### LaMnSbO (P4/nmm): mean nearest-neighbour distance against pressure

Which pressure brings the mean nearest-neighbour distance of LaMnSbO (P4/nmm) to 2.61 Å, within 0.01 Å? PET-OMat-S calculations in UPET give the answer. We can run at 0, 2, 4 and 6 GPa only.

At 0 GPa, the first run gives 2.64 Å.

Because pressure usually brings the atoms closer together, a value that is too high points to 2 GPa as the next setting. It gives 2.63 Å.

From the last two runs, a straight line points to about 6.0 GPa. Running at the nearest setting, 6 GPa, gives 2.59 Å.

Drawing a straight line through the last two results puts the target near 4.0 GPa. The closest available setting is 4 GPa, which gives 2.61 Å.

This is within tolerance of the target, so the search ends.